# Using the biaxial strain in the (0001) plane to bring the volume per atom of AlGaB2N4 (P3m1) to a chosen value

The question was at which biaxial strain in the (0001) plane the volume per atom of AlGaB2N4 (P3m1) would reach 8.21 Å³, within 0.02 Å³, and we answered it with PBEsol calculations in VASP 6.6.1. Only the settings -1.5, -0.75, 0, +0.75 and +1.5 % are admissible for the calculations.

To begin with we ran at 0 %, and the result was 8.36 Å³.
Since stretching a crystal usually gives it more volume, and our value was too high, we went to -0.75 % next. It came out at 8.26 Å³.
Since the last step had not gone far enough, we went on past it to -1.5 %. That gave 8.15 Å³.
The target, 8.21 Å³, fell between the results for -1.5 % and -0.75 %, two settings right next to each other. Neither result was close enough, so the search stopped there. The best we had was -0.75 %, at 8.26 Å³. Interpolating linearly, we estimated that the target lay at about -1.09 %.